Which strain along [010] under uniaxial stress gives CoCuAg2 (Ama2) a volume per atom of 14.66 Å³? The tolerance is 0.01 Å³. Runs with EAM in LAMMPS settle this. Runs are available only at the following settings: -2, -1, 0, +1 and +2 %.

The first run, at 0 %, gives 14.58 Å³. The result up to now is too low. The relevant fact is that stretching a crystal usually gives it more volume. This points toward +2 %. At +2 % the value is 14.66 Å³. This value counts as a match for the target of 14.66 Å³. The search ends here.